**A target substitution energy among chlorine-doped crystals**

Which of 8 chlorine-doped crystals has a substitution energy of 6.64 eV, to within 0.10 eV? We calculate the substitution energy with r2SCAN in VASP 6.6.1, one candidate at a time. We already have the distance to the site's neighbours for each candidate from previous calculations:

| candidate | crystal structure | defect | mean distance to neighbours (Å) |
|---|---|---|---|
| Pt3Se4S2 | – | Cl-doped, sheet, cell of 27 atoms | 2.6534 |
| ZnS | wurtzite | Cl-doped, cell of 36 atoms | 2.5335 |
| ZrSiS | P4/nmm | Cl-doped, cell of 24 atoms | 2.7707 |
| PtBiTe | P2_13 | Cl-doped, cell of 24 atoms | 2.8627 |
| Zr2SnC | P6_3/mmc | Cl-doped, cell of 32 atoms | 2.5124 |
| AlMoB | Cmcm | Cl-doped, cell of 30 atoms | 2.1707 |
| CaCrF4 | I4/mcm | Cl-doped, cell of 24 atoms | 2.2798 |
| KBr | CsCl type | Cl-doped, cell of 32 atoms | 3.3868 |

We choose with a rule drawn from earlier results for chlorine-doped crystals: a larger distance to the site's neighbours mostly means a lower substitution energy.

The first candidate is Cl-doped PtBiTe, with a substitution energy of 0.16 eV. Since this falls short, we choose a candidate with a smaller distance to the site's neighbours, namely Cl-doped CaCrF4 (2.2798 Å). Its result is 2.92 eV. That is too low, so next we take a crystal with a smaller distance to the site's neighbours: Cl-doped AlMoB, whose distance to the site's neighbours is 2.1707 Å. It gives 6.58 eV. That matches 6.64 eV within the tolerance, so this crystal is the one sought, found after three runs.